We determine at what biaxial strain in the (001) plane the mean nearest-neighbour distance of FeGe (P2_13) comes to 2.369 Å within a tolerance of 0.001 Å. The calculations are carried out with PET-OMat-S in UPET. Runs are available at 0, +1.5, +3 and +4.5 % and at no other setting.

A first calculation at +3 % gives a value of 2.380 Å. As the current result is too high and stretching a crystal usually moves its atoms apart, the search continues on the side this indicates, with +1.5 %. That run gives 2.370 Å. The result therefore agrees with the target of 2.369 Å within the tolerance, and no further runs are needed.